Selection from crystals of three elements by band gap

Here the question is which of 11 crystals of three elements reaches a band gap of 0.98 eV within 0.08 eV, answered by calculating one candidate at a time with PBEsol in VASP 6.6.1.

For reference, the table below lists the formation energy of all candidates, taken from earlier calculations.

| candidate | formation energy (eV/atom) |
|---|---|
| TlAsF6 (R-3) | -2.15 |
| CsAg3Cl4 (Pm-3m) | -0.55 |
| ZnGe2O5 (P-1) | -1.67 |
| MnZnSe2 (P3m1) | -0.43 |
| SiSn3O8 (Immm) | -1.95 |
| ZnSiSb2 (P3m1) | 0.14 |
| BaSc2Zr (P-6m2) | 0.25 |
| Mo4SiGe7 (Pm) | -0.27 |
| In3SbAs2 (Cm) | -0.14 |
| NbNO (C2/m) | -1.84 |
| Zn3CdO4 (Pmm2) | -1.35 |

Earlier results for crystals of three elements show that those with a higher formation energy mostly have a smaller band gap. This trend guided the choice of candidates.

To begin, Mo4SiGe7 is taken, giving a band gap of 0.00 eV.

Since the value falls short, a candidate with a lower formation energy comes next. That is CsAg3Cl4 (-0.55 eV/atom), which gives 1.02 eV.

The search thus ends with this crystal, which meets the target within the tolerance.